# Finding the biaxial strain in the (001) plane that gives Ga7SbAs6 (I-4m2) a chosen mean nearest-neighbour distance

The question now is at which biaxial strain in the (001) plane the mean nearest-neighbour distance of Ga7SbAs6 (I-4m2) reaches 2.506 Å, to within 0.002 Å. I answer it with PET-OMat-S calculations in UPET. Keep in mind that the only settings I am able to compute are -1.6, -0.8, 0, +0.8 and +1.6 %.

Starting at +1.6 %, I find 2.528 Å. The current result is too high. I use the fact that stretching a crystal usually moves its atoms apart, so +0.8 % is the natural next step. It gives 2.520 Å.

A linear estimate based on the last two runs points to about −0.60 %. At −0.8 %, the nearest available setting, the result is 2.505 Å. That meets the target 2.506 Å within the tolerance, and I stop.